The task is to find, among 16 crystals that contain cadmium, the one with a formation energy of -1.71 eV/atom within 0.10 eV/atom. Calculations with AM05 in SIESTA treat the candidates one by one.

The following table gives the volume per atom of each candidate from earlier calculations.

| candidate | structure | volume per atom (Å³) |
|---|---|---|
| CdSe | rock salt | 22.6 |
| CdSnPb2Se4 | R3m | 27.0 |
| Mg2Zn5CdO8 | Pm | 12.4 |
| CdZnS2 | P3m1 | 22.4 |
| Y2CdSiO6 | R-3 | 11.7 |
| ZnCd3Te3Se | Amm2 | 31.1 |
| SrCd2S3 | Cmmm | 25.4 |
| Zn3CdAu4 | R-3m | 16.0 |
| Cd3PbS4 | Amm2 | 27.6 |
| ZnCdTe2 | P6_3mc | 31.9 |
| Cd6Se5S | P3m1 | 27.6 |
| Lu2CdSiO6 | R-3 | 11.6 |
| Mg3CdSe2S2 | Cmm2 | 25.4 |
| ScInCdO4 | R3m | 13.9 |
| Rb2CdPbI6 | P4/mmm | 47.0 |
| ZnCd3Te2Se2 | Amm2 | 29.6 |

The search relies on a trend from earlier results for crystals that contain cadmium: where the volume per atom is larger, the formation energy is mostly higher as well. The first candidate is Y2CdSiO6. Its formation energy is -2.78 eV/atom. Since the value lies below the target, the search picks CdSe, whose volume per atom of 22.6 Å³ is larger. It gives -0.49 eV/atom. The last two results, joined by a straight line, point to a volume per atom of about 16.8 Å³. Zn3CdAu4 (16.0 Å³) lies nearest and gives -0.11 eV/atom. Contrary to the rule of thumb, the value for Zn3CdAu4 lies further from the target, so other factors besides the volume per atom play a part. Since the value lies above the target, the search picks Mg2Zn5CdO8, whose volume per atom of 12.4 Å³ is smaller. It gives -1.75 eV/atom. The crystal therefore fits the target, which ends the search.